To find the biaxial strain in the (100) plane at which the density of Sr2CaTi2O7 (I4mm) comes to 4.65 g/cm³, give or take 0.01 g/cm³, I did a series of PET-MAD-S 1.6 runs in UPET 0.3.1. The only settings available for runs are 0, +0.75, +1.5 and +2.25 %.

I started at +1.5 %, which gives 4.55 g/cm³.
The result so far is too low. Since stretching a crystal usually lowers its density, I moved to 0 %, which gives 4.65 g/cm³.
That is within the tolerance, so the search ends here.